Calculations with GFN1-xTB in tblite are used to track down the biaxial strain in the (0001) plane at which the mean nearest-neighbour distance of SiGeSn2 (P3m1) comes to 2.6259 Å, allowing a margin of 0.0009 Å. Runs are available at -0.75, 0, +0.75 and +1.5 % and at no other settings.

To begin with, a run at +1.5 % gives 2.6309 Å. So far the result is too high. Physics offers a guide here: stretching a crystal usually moves its atoms apart. Following that hint, the next run uses +0.75 % and yields 2.6253 Å. That falls inside the tolerance, which brings the search to a close.